NiW (P4/mmm): finding the biaxial strain in the (001) plane that gives the wanted density

Our target is a density of 15.386 g/cm³ for NiW (P4/mmm), within 0.020 g/cm³. We vary the biaxial strain in the (001) plane and calculate each setting with PBE in SIESTA 5.4.2. At present the workflow accepts just the settings -3.6, -2.4, -1.2 and 0 %.

At -1.2 %, the first calculation yields 15.087 g/cm³. The last run leaves the value too low. It is known that stretching a crystal usually lowers its density. Accordingly, the next run takes -3.6 %, giving 15.386 g/cm³. This is within the tolerance, so the search ends.